### Search for the biaxial strain in the (0001) plane that yields a target density in ScAl3O6 (R3)

The biaxial strain in the (0001) plane required for the density of ScAl3O6 (R3) to reach 4.014 g/cm³, within a tolerance of 0.004 g/cm³, is located by a series of PBEsol runs in VASP 6.6.1. The search was confined to the discrete settings -1.5, -1, -0.5 and 0 %.

The first run, at −1 %, gives 4.040 g/cm³. 0 % was tried next, because the value so far was too high and stretching a crystal usually lowers its density. It gave 3.986 g/cm³. Linear estimation based on the last two runs gives a setting of about −0.52 %. The run at −0.5 %, the closest available, results in 4.013 g/cm³. This result is within the tolerance, so the search was concluded.